The task is to find, among 8 crystals of space group I4/mmm that contain arsenic, the one with a density of states near the Fermi level of 0.68 states/eV per atom within 0.01 states/eV per atom. Calculations with LDA in VASP treat the candidates one by one. For each candidate, the volume per atom is already known from earlier calculations:

| candidate | volume per atom (Å³) |
|---|---|
| NbAs2 | 16.103 |
| WAs2 | 17.384 |
| BaRu2As2 | 20.291 |
| BaRh2As2 | 20.229 |
| TaAs2 | 16.106 |
| LaPd2As2 | 18.650 |
| MoAs2 | 15.524 |
| SrPd2As2 | 18.953 |

In earlier results for crystals of space group I4/mmm that contain arsenic, the density of states near the Fermi level is mostly lower when the volume per atom is larger. The candidates are chosen with this in mind.

SrPd2As2 comes first and gives 0.37 states/eV per atom. Since the value lies below the target, the search picks MoAs2, whose volume per atom of 15.524 Å³ is smaller. It gives 0.68 states/eV per atom. This crystal meets the target of 0.68 states/eV per atom, so no further candidate follows.